We seek the share of K replaced by Na at which K2Ga3 (I4/mmm) has a maximum zone-centre vibration frequency of 296.4 cm⁻¹, to within 0.2 cm⁻¹. The answer comes from LDA calculations run in the unnamed code. No settings other than 0, 25, 50, 75 and 100 % can be run.

Starting at 75 %, the calculation returns 322.1 cm⁻¹.

The target lies below this value. A second run at 100 % is needed to see which way the value moves. It returns 325.7 cm⁻¹.

Since the last step went the wrong way, 25 % is tried instead. It gives 296.8 cm⁻¹.

The last change brought the value closer without reaching the target. A further step to 0 % gives 296.3 cm⁻¹.

With this value the target is reached within the tolerance. The search is complete.